### Matching a wanted band gap within crystals of two elements

This search looks for a crystal with a band gap of 5.7 eV, within 0.2 eV, among 10 crystals of two elements. Each candidate in turn gets a PBEsol+D3 calculation in GPAW 26.7.0. All calculations use structures relaxed beforehand with PBE.

The following table gives the mean atomic mass of the candidates, known before the search.

| candidate | structure | mean atomic mass (u) |
|---|---|---|
| MgS | P6_3mc | 28 |
| InSb | Pmmn | 118 |
| SiO2 | P4_12_12 | 20 |
| AgI | wurtzite | 117 |
| CaGa4 | C2/m | 64 |
| SiO2 | C222_1 | 20 |
| Al2O3 | R-3c | 20 |
| SiO2 | rutile | 20 |
| BaS2 | Cmmm | 67 |
| Cu3Sn | P6_3/mmc | 77 |

For crystals of two elements, earlier results indicate that the mean atomic mass and the band gap mostly move in opposite directions. The search therefore picks candidates by their mean atomic mass.

The search begins with MgS. Its band gap comes out at 3.2 eV. To bring the result up toward the target, we choose a lower mean atomic mass: SiO2 (P4_12_12) with 20 u, giving 5.5 eV. The search therefore ends with this crystal as the one sought.